To find a crystal among 16 crystals of space group C2/m that contain sulfur with a mean nearest-neighbour distance of 2.4737 Å (within 0.0200 Å), I calculated candidates one at a time using PBEsol in GPAW 26.7.0. Already known for every crystal is the mean atomic mass, given in the table below.

```
candidate     mean atomic mass (u)
Sn6Te3Se2S                   107.1
Hg4Te2SeS                    146.1
CaTi2S4                       37.7
Cd4Te2SeS                    102.0
TiSn3Te4S4                    86.9
Zn4Te2SeS                     78.5
Ba3Nb4Pb3S16                  73.8
HfTiSn2S8                     60.0
Li2ScBiS4                     49.5
Sn6TeSe2S3                    91.2
Cd4TeSeS2                     90.0
AlInS3                        47.6
NaLi2Y3S6                     41.3
Ba3V4Pb3S16                   67.3
Li2LuBiS4                     65.8
Ge6Te2Se3S                    80.0
```

For crystals of space group C2/m that contain sulfur, earlier results suggest that a higher mean atomic mass usually comes with a larger mean nearest-neighbour distance, so the choice follows that trend.

First up is Sn6Te3Se2S, which gives 2.9703 Å.

Since the result is above the target, I picked CaTi2S4, with a lower mean atomic mass of 37.7 u, and got 2.4794 Å.

It falls within the tolerance, so the crystal has been found.